We searched for the biaxial strain in the (0001) plane that gave RbMgF3 (P6_3/mmc) a band gap of 7.07 eV, within 0.03 eV. The calculations used PBE in VASP. The geometries came from an earlier relaxation with PBEsol. The answer had to come from runs at -1.2, 0, +1.2 and +2.4 %. Those were the only settings allowed.

First we tried 0 %. That gave 7.02 eV.

This was too low. With one run only, the direction was unknown. A run at +1.2 % gave 6.89 eV.

We had gone the wrong way. We turned back and ran at -1.2 %. It gave 7.15 eV.

The search ended without a match. -1.2 % and 0 % sat next to each other, and the target of 7.07 eV lay between their results. Both missed the tolerance. 0 % was closer and gave 7.02 eV. Straight-line interpolation placed the target near -0.5 %.

The table below lists all runs in the order they were made.

```
strain (%)  band gap (eV)
0                    7.02
1.2                  6.89
-1.2                 7.15
```